We look for the biaxial strain in the (0001) plane at which ZnSnO3 (R-3) has a minimum direct gap of 3.253 eV, within 0.008 eV, and run HSE06@PBE calculations in GPAW 26.7.0 to find it. We take the crystal structures from relaxations carried out with PBEsol. A run is possible at 0, +0.5, +1 and +1.5 %, and at no setting in between or beyond.

A first run at 0 % returns 3.353 eV. A value that is too high at the outermost setting leaves only one direction open. The search therefore tries +1 % next and obtains 3.257 eV. The target, 3.253 eV, is reached within the tolerance, and the search stops.